I looked for one of 10 films that contain germanium with an ionisation energy of 4.0 eV within 0.1 eV, calculating the candidates one by one with HSEsol in VASP 6.6.1. For the geometries, I used structures that had been relaxed with r2SCAN beforehand. The table below gives the band gap for each candidate, taken from earlier calculations.

| candidate | crystal structure | film | band gap (eV) |
|---|---|---|---|
| Si2Ge(11-20) | P3m1 | 7.8 Å, H-capped | 1.8 |
| Si2Ge2SnC(11-20) | P3m1 | 7.6 Å | 0.4 |
| GeSnTeSe(11-20) | R3m | 6.3 Å | 0.9 |
| Sc2HfGeO7(010) | Cm | 4.4 Å | 4.9 |
| GeO2(0001) | P3_221 | 5.7 Å | 3.8 |
| SiGe(110) | zinc blende | 3.9 Å, H-capped | 2.9 |
| TiGeO4(010) | Cmmm | 9.8 Å | 2.3 |
| Cu2GeS3(010) | Cc | 16.7 Å | 1.5 |
| Mg2Ge(311) | antifluorite | 17.3 Å | 0.3 |
| AlGeP(11-20) | P3m1 | 7.8 Å | 1.0 |

For films that contain germanium, previous results suggest that where the band gap is larger, the ionisation energy is mostly higher too. I let that guide the search.

1. I started with SiGe(110), which came out at 5.5 eV.
2. Being above the target, this pointed towards a smaller band gap, so I took Cu2GeS3(010) next, with a band gap of 1.5 eV, and got 5.8 eV.
3. The value for Cu2GeS3(010) moved away from the target rather than towards it, a sign that the band gap alone doesn't decide things. Since the result is above the target, I picked Mg2Ge(311), whose band gap is smaller, at 0.3 eV. It came out at 4.0 eV.

This crystal fits the target, so no further candidates needed checking.